## Finding the biaxial strain in the (10-10) plane that gives MgZnO2 (R3m) a chosen minimum optical phonon frequency

Using PBEsol in VASP 6.6.1, we look for the biaxial strain in the (10-10) plane that brings the minimum optical phonon frequency of MgZnO2 (R3m) to 107.70 cm⁻¹, with a tolerance of 0.50 cm⁻¹. The available settings are limited to -2.25, -1.5, -0.75 and 0 %.

Starting at 0 %, the result is 117.12 cm⁻¹. The value from the first run, made at one end of the range of settings, is too high. The remaining candidates all lie on one side of it. Taking -1.5 % next, we get 111.03 cm⁻¹. A linear estimate from the last two runs points to about -2.32 %. The nearest setting we can use is -2.25 %, and it gives 107.54 cm⁻¹. This lies within the tolerance around the target of 107.70 cm⁻¹, and the search stops after three runs.

The following table gathers every run described so far, listed in the order they were made.

```
strain (%)  min. optical phonon at Γ (cm⁻¹)
0                                    117.12
-1.5                                 111.03
-2.25                                107.54
```